Mean nearest-neighbour distance of TaWMo2N4 (P3m1) as a function of strain along [0001] under uniaxial stress

Question: at which strain along [0001] under uniaxial stress does the mean nearest-neighbour distance of TaWMo2N4 (P3m1) reach 2.1727 Å, within 0.0006 Å? We answer this with PBEsol calculations in VASP 6.6.1. The list of possible settings is fixed: -1, -0.5, 0, +0.5 and +1 %. Runs at other settings are not possible.

Starting point: −0.5 %. This gives 2.1693 Å. So far the result is too low. From physics, stretching a crystal usually moves its atoms apart. The next setting is chosen on the side this points to. +0.5 % gives 2.1754 Å. A straight line through the last two points hits the target near +0.06 %. Running at 0 %, the closest setting, gives 2.1723 Å. The result falls within the tolerance. The search is done, with three runs in total.